Finding a target change in volume per atom among selenium-doped crystals

Question: which of 13 selenium-doped crystals has a change in volume per atom of -0.91 %, within 0.20 %? Method: r2SCAN in the unnamed plane-wave code, one candidate per run. Below is the distance to the site's neighbours for every candidate. These values were calculated earlier.

```
candidate,crystal structure,defect,mean distance to neighbours (Å)
In3As2P,Pmm2,"Se-doped, cell of 24 atoms",2.7508
InGaZnO4,R3m,"Se-doped, cell of 28 atoms",2.2349
ScS,rock salt,"Se-doped, cell of 32 atoms",2.7222
CdSiAs2,I-42d,"Se-doped, cell of 32 atoms",2.6149
ZnCdHgS3,Cm,"Se-doped, cell of 36 atoms",2.6242
AlAgO2,R-3m,"Se-doped, cell of 52 atoms",2.3483
Bi2SiO5,Cmc2_1,"Se-doped, cell of 32 atoms",2.1917
BaN2,C2/c,"Se-doped, cell of 24 atoms",1.8249
Ba2YInTe5,Cmc2_1,"Se-doped, cell of 36 atoms",2.8623
MgSiO3,Pnma,"Se-doped, cell of 40 atoms",2.2801
GeS2,I-42d,"Se-doped, cell of 48 atoms",2.3512
ZnAg2SnS4,I-42m,"Se-doped, cell of 32 atoms",2.5887
Hf2TiNb3N6,P3m1,"Se-doped, cell of 48 atoms",2.4337
```

Earlier data on selenium-doped crystals link the distance to the site's neighbours to the change in volume per atom. A larger distance to the site's neighbours there mostly means a smaller change in volume per atom. This directs the search. The first run is for Se-doped ScS. Its change in volume per atom is 1.00 %. Too high. Se-doped Ba2YInTe5 is chosen next for its larger distance to the site's neighbours of 2.8623 Å. The result is -0.98 %. This crystal is the one sought. The search ends.